**Tuning the band gap of Ga6PN5 (P31m) by biaxial strain in the (0001) plane**

Using GPAW with HSE06@PBE, runs at several values of the biaxial strain in the (0001) plane are made until the band gap of Ga6PN5 (P31m) is within 0.01 eV of 2.42 eV. The crystal structures were relaxed with PBEsol before these calculations. Runs are available only at the following settings: 0, +0.5, +1 and +1.5 %.

The search starts at 0 %, which gives 2.45 eV.

Since the first value, taken at one end of the available settings, was too high, the remaining candidates all lie on a single side. Next comes +0.5 %, and it gives 2.42 eV.

That falls within the tolerance, which completes the search in two runs.